We vary the biaxial strain in the (0001) plane for Zr3SeS5 (R3). The goal is a strain normal to the plane of -0.26 %, within 0.04 %. The calculations use r2SCAN+D3(BJ) in the unnamed plane-wave code. The calculations can be done only at -1, -0.5, +0.5 and +1 %.

We begin with -1 %. This gives 0.43 %. So far the result is too high. Since a crystal that is stretched in a plane usually gets thinner across it, we move to +0.5 %. The result is -0.23 %. The result agrees with -0.26 % within the tolerance. The search ends after two runs.